The biaxial strain in the (001) plane that gives NiPdSi2 (P2_1/m) a chosen density

The target is a density of 6.71 g/cm³ for NiPdSi2 (P2_1/m), with a tolerance of 0.01 g/cm³. The setting varied is the biaxial strain in the (001) plane. Each run uses PBE in the unnamed plane-wave code. The set of possible settings was limited to 0, +1.5, +3 and +4.5 %.

The first run, at +4.5 %, gives 6.47 g/cm³. The value obtained so far is too low. Since stretching a crystal usually lowers its density, the search moves to +3 %. This run gives 6.53 g/cm³. The result moved toward the target but fell short. We continue to +1.5 %. This gives 6.62 g/cm³. A straight line through the last two runs reaches the target at about 0.0 %. The nearest available setting is 0 %. It gives 6.71 g/cm³. This value meets the target of 6.71 g/cm³ within the tolerance. The search is complete.